## A crystal with the wanted effective hole mass among crystals of space group Cmm2

To find which of 13 crystals of space group Cmm2 reaches an effective hole mass of 1.91 mₑ (within 0.08 mₑ), I calculated candidates one after the other using PBE in GPAW. The table below collects the minimum direct gap of the candidates from earlier calculations.

| candidate | minimum direct gap (eV) |
|---|---|
| Hf2SiSnO8 | 2.8 |
| SiGe2SnO8 | 1.4 |
| ZrHfSi2O8 | 2.9 |
| ZnCd3Te2Se2 | 0.5 |
| Sc2Al3In3N8 | 1.6 |
| BaZrAg2Te4 | 1.5 |
| ZrHfTi2O8 | 2.4 |
| Zr2SiGeO8 | 2.5 |
| Hf2GeSnO8 | 2.3 |
| Hf2SiGeO8 | 2.6 |
| ZrHfGe2O8 | 2.3 |
| Zn3CdSe2S2 | 1.2 |
| ZrHfSn2O8 | 2.5 |

The guide here was a trend from earlier results for crystals of space group Cmm2, in which a larger minimum direct gap mostly comes with a larger effective hole mass.

First up was Zn3CdSe2S2, with a result of 0.28 mₑ.

The value was below the target. Going to a larger minimum direct gap meant Hf2SiGeO8, at 2.6 eV, which gave 2.13 mₑ.

A straight line through the last two results puts the target at a minimum direct gap of about 2.4 eV. Of the candidates left, ZrHfTi2O8 comes nearest (2.4 eV), and it gave 2.57 mₑ.

For ZrHfTi2O8 the result went the opposite way from what the minimum direct gap suggested, so the minimum direct gap is not the only factor. With the result too high, Sc2Al3In3N8 came next because of its smaller minimum direct gap (1.6 eV). It gave 0.82 mₑ.

Since the result was too low, I moved to a crystal with a larger minimum direct gap, Hf2GeSnO8 (2.3 eV), and got 1.90 mₑ.

Since this is within the tolerance, this crystal is the answer, found after five runs.